The question is which biaxial strain in the (001) plane gives WMo2S6 (Cm) a band gap of 1.491 eV, within 0.030 eV. Runs at several settings with PBE0@PBE in GPAW answer it. The structures used here come from an earlier relaxation with PBE+D3(BJ). For reference, the available settings are -1.5, 0, +1.5 and +3 %, and no others.

A first run is made at 0 %. The result is 2.002 eV. This is too high. One run does not show which way to go, so a second run is made at +1.5 %. It gives 1.804 eV. A straight line through the last two runs reaches the target at about +3.9 %. The nearest available setting is +3 %, which gives 1.504 eV. With this, the target of 1.491 eV is reached within the tolerance, and no further runs are needed.